The work function of 9 sheets that contain indium is calculated one candidate at a time, with PBE+D3(BJ) in VASP, until one reaches 5.296 eV within 0.030 eV. The mean nearest-neighbour distance of each candidate, known from earlier calculations, is listed below.

<table>
<tr><th>candidate</th><th>form</th><th>mean nearest-neighbour distance (Å)</th></tr>
<tr><td>In2Te3</td><td>turned 180°, Te over Te</td><td>2.93</td></tr>
<tr><td>InSb</td><td>4 layers</td><td>2.99</td></tr>
<tr><td>AlInTe3</td><td>2 layers</td><td>2.75</td></tr>
<tr><td>InSbTe3</td><td>single layer</td><td>2.96</td></tr>
<tr><td>In3Te4</td><td>single layer</td><td>2.94</td></tr>
<tr><td>InP</td><td>2 layers</td><td>2.68</td></tr>
<tr><td>InAsS4</td><td>2 layers</td><td>2.45</td></tr>
<tr><td>VInSe4</td><td>single layer</td><td>2.50</td></tr>
<tr><td>InSbSe3</td><td>2 layers</td><td>2.77</td></tr>
</table>

Among sheets that contain indium, those with a larger mean nearest-neighbour distance have mostly had a smaller work function in earlier results, and the search uses this.

VInSe4 is calculated first and gives 5.612 eV. This is too high, so the next candidate has a larger mean nearest-neighbour distance: InP, with 2.68 Å. It gives 5.621 eV. Against the rule of thumb, InP moved the result away from the target. The mean nearest-neighbour distance does not decide alone. Since the result exceeds the target, the next choice is InSbSe3, whose mean nearest-neighbour distance of 2.77 Å is larger. It yields 5.363 eV. Too high. Next is a crystal with a larger mean nearest-neighbour distance: In2Te3, at 2.93 Å. It gives 5.316 eV. The result is within the tolerance. This crystal is the one sought, found after four runs.